## Finding the biaxial strain in the (001) plane that gives NbO2 (I4_1/a) the wanted mean nearest-neighbour distance

Goal: the biaxial strain in the (001) plane that brings the mean nearest-neighbour distance of NbO2 (I4_1/a) to 1.9777 Å, within 0.0009 Å. Each run is a calculation with MACE-MPA-0 in MACE. For reference, the settings that can be run are -1.5, -0.75, 0, +0.75 and +1.5 %. Values in between cannot be computed directly.

First run: at 0 %, the value is 1.9826 Å.

So far the result is too high. It is known that stretching a crystal usually moves its atoms apart. That points to -1.5 % as the next setting, and it gives 1.9732 Å.

Linearly, the last two runs point to about -0.78 %. The run at -0.75 %, as close as the settings allow, gives 1.9778 Å.

That is close enough to the target of 1.9777 Å, and the search stops after three runs.